Which of 10 crystals of space group P4mm has a density of 10.3 g/cm³, within 0.2 g/cm³? The density is calculated with PBE in VASP, one candidate at a time.

The table gives the known mean atomic mass for every candidate.

| candidate | mean atomic mass (u) |
|---|---|
| YCoO3 | 39.17 |
| ZnCdSn2O4 | 59.90 |
| Ga2BiSb | 117.55 |
| TaWSi2Ge2 | 94.37 |
| Na2Mn2BiAs | 73.29 |
| TiNiRuW | 97.87 |
| AlCdCoRu | 74.85 |
| AlPd2Ir2As | 116.53 |
| HfTiPb2O6 | 73.68 |
| CoNi2RuSi8 | 41.84 |

The choice is guided by earlier results for crystals of space group P4mm. In these, a higher mean atomic mass mostly accompanies a higher density. Starting with YCoO3, the result is 5.9 g/cm³. The value lies below the target. Next comes AlCdCoRu, which has a higher mean atomic mass, namely 74.85 u, and gives 8.6 g/cm³. A straight line through the two most recent points reaches the target at a mean atomic mass of roughly 97.32 u. The nearest candidate left is TiNiRuW, at 97.87 u, and its result is 11.3 g/cm³. A straight line through the last two results puts the target at a mean atomic mass of about 89.34 u. Of the remaining candidates, TaWSi2Ge2 is nearest, with 94.37 u. It gives 10.4 g/cm³. The result matches the target of 10.3 g/cm³ within the tolerance. This crystal is the one looked for.